We looked for a minimum direct gap of 2.633 eV, within 0.100 eV, among 10 crystals of space group R3 that contain oxygen. One candidate at a time was calculated with PBE in GPAW. The formation energy of each candidate is known from earlier calculations and is listed below.

```
candidate  formation energy (eV/atom)
Na2BiSbO6                      -1.393
LaAl2BiO6                      -2.637
La2LuAlO6                      -3.165
LaY2ScO6                       -3.485
MgCdGe2O6                      -1.751
HfFe2PbO6                      -1.780
HfZn2SiO6                      -2.276
Na3VH6O7                       -1.548
Mg2TiSiO6                      -2.766
BaHfFe2O6                      -2.150
```

Among crystals of space group R3 that contain oxygen, a higher formation energy mostly goes with a smaller minimum direct gap, according to earlier results. We use this to guide the search.

For the first candidate, HfFe2PbO6, the minimum direct gap came out as 0.985 eV. With the result below the target, we turned to LaAl2BiO6, whose formation energy of -2.637 eV/atom is lower. It yielded 3.322 eV. A straight line through the last two results puts the target at a formation energy of about -2.384 eV/atom. Of the remaining candidates, HfZn2SiO6 comes nearest, at -2.276 eV/atom, and it gave 3.275 eV. To lower the result, the next candidate needed a higher formation energy. BaHfFe2O6, with -2.150 eV/atom, gave 0.987 eV. The search ended without a match. Given the results so far and the rule that guided the search, the wanted crystal should have a formation energy between -2.276 eV/atom and -2.150 eV/atom. None of the untried candidates falls within this interval. The closest result was that of HfZn2SiO6, at 3.275 eV.